At which pressure does the mean nearest-neighbour distance of GeSb2Se4 (I-4m2) reach 2.71 Å, within 0.01 Å? Calculations with LDA in Quantum ESPRESSO 7.5 answer this. We can run the calculation at 0, 2, 4 and 6 GPa only.

The first run is at 0 GPa. It gives 2.77 Å. At this point the value is too high. The next setting follows from a known fact: pressure usually brings the atoms closer together. So we take 2 GPa. This gives 2.74 Å.

A straight line through the last two runs reaches the target at about 4.0 GPa. The nearest available setting is 4 GPa. It gives 2.71 Å. This meets the target. At 4 GPa the value is 2.71 Å.

The runs are collected in the following table, in the order they were made.

| pressure (GPa) | mean nearest-neighbour distance (Å) |
|---|---|
| 0 | 2.77 |
| 2 | 2.74 |
| 4 | 2.71 |